Search for a target elastic constant C13 among crystals of space group I4_1/amd

This section looks for an elastic constant C13 of 45.4 GPa, to within 5.0 GPa, among 12 crystals of space group I4_1/amd. The elastic constant C13 of each candidate is computed separately with PET-MAD-S 1.6 in UPET. The following table gives each candidate with its volume per atom, taken from earlier calculations.

| candidate | volume per atom (Å³) |
|---|---|
| La2BiTe | 35.450 |
| HfO2 | 14.047 |
| ScInN2 | 11.944 |
| ZrO2 | 14.373 |
| ZrTiC2 | 11.762 |
| NbCu | 15.068 |
| TiRu2 | 14.325 |
| CaWO4 | 15.079 |
| BaLi4P2 | 25.208 |
| WPbO4 | 17.308 |
| SiO2 | 8.505 |
| SrWO4 | 16.926 |

For crystals of space group I4_1/amd, earlier results indicate that the elastic constant C13 is mostly lower where the volume per atom is larger. The choice of candidates follows this.

Starting with ScInN2, the result is 135.2 GPa. Being above the target, this calls for a larger volume per atom. BaLi4P2, at 25.208 Å³, gives 12.0 GPa. The value is too low, so we turn to WPbO4, whose volume per atom is smaller at 17.308 Å³. Its result is 46.0 GPa. With a result inside the tolerance, this is the crystal sought, found after three runs.